## Which of the films with (010) faces has the wanted ionisation energy

We look for a crystal among 8 films with (010) faces with an ionisation energy of 5.859 eV, to within 0.100 eV. Each candidate is calculated separately, using r2SCAN in VASP. Before these calculations, the structures had been relaxed with PBEsol. Earlier calculations have already provided the band gap of these candidates. They are listed here.

```
candidate        crystal structure                               film  band gap (eV)
AlInB2Sb4(010)                  Cm                             10.1 Å          0.230
ScAlGaN3(010)                 Imm2                              8.7 Å          2.390
SiO2(010)                   Pna2_1                             10.6 Å          4.338
Rb4PdPtC4(010)                C2/m                              8.0 Å          0.887
Sr2Ca2H7Br(010)                  –            14 Å, Br at the surface          3.590
SiGeO4(010)                 P2_1/c                              8.7 Å          3.588
Si2Ge2Br(010)                    –  13 Å, H-capped, Br at the surface          0.517
MgCd3S4(010)                P2_1/m                              3.8 Å          1.604
```

In earlier results for films with (010) faces, the ionisation energy has mostly been higher where the band gap is larger, so the band gap serves as a guide for picking candidates. The search begins with SiGeO4(010), whose ionisation energy is 8.966 eV. The target lies below this result, so the search continues with Rb4PdPtC4(010), which has a smaller band gap of 0.887 eV. It yields 2.483 eV. From a straight line through the last two points, the target should lie near a band gap of 2.294 eV. Among the remaining candidates, ScAlGaN3(010) (2.390 eV) is closest, and it yields 4.606 eV. For a target of 5.859 eV, the results so far and the search rule place the required band gap between 2.390 eV and 3.588 eV. None of the candidates not yet tried has a band gap in that window, so the search ends without a match after three runs. The best result was 4.606 eV, found for ScAlGaN3(010).